At which biaxial strain in the (001) plane does Zn3CdSe4 (P-43m) reach a band gap of 1.963 eV, within 0.007 eV? We answer this with HSE06@PBE calculations in GPAW 26.7.0. Prior to these calculations, each structure was relaxed using PBEsol. We can run at -0.8, 0, +0.8 and +1.6 % only.

Starting at 0 %, the calculation yields 2.030 eV.

This lies above the target. A second run at +0.8 % sets the direction and gives 1.963 eV. That is close enough to the target of 1.963 eV, and the search stops here.